Calculations with PBE in VASP 6.6.1 were used to find the pressure at which Si (I-43m) has a lattice parameter a of 10.0434 Å, within 0.0040 Å. Runs can be performed at 0, 0.5, 1, 1.5 and 2 GPa, and at no other setting.

The initial run at 0 GPa resulted in 10.1016 Å.
So far the result is too high. It is known that pressure usually shortens the lattice parameters. The search therefore moves to 1 GPa. There the value is 10.0606 Å.
From the last two runs, a linear estimate puts the target at about 1.42 GPa. The run at the nearest setting, 1.5 GPa, yielded 10.0410 Å.
This lies within the tolerance of the target value. No further runs are needed.